Calculations with r2SCAN, performed with VASP, are used to establish at which pressure the mean nearest-neighbour distance of LiI (rock salt) comes to 2.8928 Å within 0.0050 Å. The settings open to calculation are restricted to 0, 1, 2 and 3 GPa.

At 0 GPa, the first run yields 2.9973 Å.

Because the current result is too high and pressure usually brings the atoms closer together, the search proceeds to 2 GPa. The value found there is 2.9233 Å.

A straight line through the last two runs reaches the target at about 2.8 GPa. The nearest available setting is 3 GPa, which gives 2.8916 Å.

This is within the tolerance, and the search ends.